Which of 14 crystals of three elements has a formation energy of -0.44 eV/atom, within 0.10 eV/atom? We calculate the formation energy for one candidate at a time. Each run uses r2SCAN in the unnamed plane-wave code. The mean nearest-neighbour distance of each candidate was calculated earlier. The next table gives these values.

```json
[
  {"candidate": "Ga7InAs8 (Pm)", "mean nearest-neighbour distance (Å)": 2.460},
  {"candidate": "Al3Cu2Sn (Fmm2)", "mean nearest-neighbour distance (Å)": 2.581},
  {"candidate": "GeSnSe2 (R-3m)", "mean nearest-neighbour distance (Å)": 2.878},
  {"candidate": "ZnGa2As2 (Cmmm)", "mean nearest-neighbour distance (Å)": 2.642},
  {"candidate": "TaNbO5 (I4mm)", "mean nearest-neighbour distance (Å)": 1.904},
  {"candidate": "Zr2Nb4C3 (P-3m1)", "mean nearest-neighbour distance (Å)": 2.224},
  {"candidate": "ZrHf3N4 (Pmmm)", "mean nearest-neighbour distance (Å)": 2.254},
  {"candidate": "CaWS4 (I4_1/a)", "mean nearest-neighbour distance (Å)": 2.324},
  {"candidate": "Cu2GeS3 (Imm2)", "mean nearest-neighbour distance (Å)": 2.247},
  {"candidate": "RuWO4 (P-42_1m)", "mean nearest-neighbour distance (Å)": 1.926},
  {"candidate": "Ta3V2N5 (Amm2)", "mean nearest-neighbour distance (Å)": 2.153},
  {"candidate": "La5As4P (Immm)", "mean nearest-neighbour distance (Å)": 3.076},
  {"candidate": "ZrHfO4 (R-3m)", "mean nearest-neighbour distance (Å)": 2.192},
  {"candidate": "Ti3GeO8 (P4/mmm)", "mean nearest-neighbour distance (Å)": 2.067}
]
```

For crystals of three elements, earlier results link two properties. A larger mean nearest-neighbour distance mostly comes with a higher formation energy. We pick candidates with this in mind.

The first candidate is Zr2Nb4C3. Its formation energy comes out as -0.62 eV/atom. The last result is too low. We therefore try ZrHf3N4, whose mean nearest-neighbour distance of 2.254 Å is larger. This gives -1.90 eV/atom. With ZrHf3N4, the result moved in the wrong direction. The rule of thumb failed here. Other factors besides the mean nearest-neighbour distance must matter. The search goes on. We are below the target. Next is ZnGa2As2, with a larger mean nearest-neighbour distance of 2.642 Å. Its result is 0.15 eV/atom. Draw a straight line through the last two points. It meets the target at a mean nearest-neighbour distance of about 2.530 Å. We take Al3Cu2Sn, with 2.581 Å, which gives -0.03 eV/atom. Too high. We move to a smaller mean nearest-neighbour distance and choose Ga7InAs8 (2.460 Å). The result is -0.43 eV/atom. The tolerance is met. We have found the crystal we were looking for.